## Selecting from crystals that contain lutetium by formation energy

We search 12 crystals that contain lutetium for one with a formation energy of −3.01 eV/atom (to within 0.10 eV/atom), calculating candidates one by one with PBE in GPAW.

Earlier calculations provide the following mean nearest-neighbour distances for the candidates.

| candidate | mean nearest-neighbour distance (Å) |
|---|---|
| LuYBiAs (R3m) | 2.9498 |
| LuH2 (fluorite) | 2.1726 |
| LuAl2GaS6 (R3) | 2.4333 |
| LaLuAl2O6 (P-3m1) | 1.9619 |
| LuCo2SiGe (I4mm) | 2.4204 |
| LuAg2 (I4/mmm) | 3.0081 |
| LuGaSb (Imma) | 2.8085 |
| LuYMgO4 (I4mm) | 2.0254 |
| LuYO3 (P6_3/mmc) | 2.1970 |
| LuYIr6BC3 (P-6m2) | 2.3433 |
| LuInAu2 (Heusler) | 3.0019 |
| Lu2Y3AlO9 (P31m) | 2.0724 |

Since earlier results for crystals that contain lutetium mostly pair a larger mean nearest-neighbour distance with a higher formation energy, we choose candidates accordingly.

Our first calculation, for LuGaSb, yields −0.35 eV/atom. The value is above the target. The next candidate should have a smaller mean nearest-neighbour distance. LuYMgO4 has 2.0254 Å, and it gives −3.02 eV/atom. This crystal fits the search, and no further candidates need to be checked.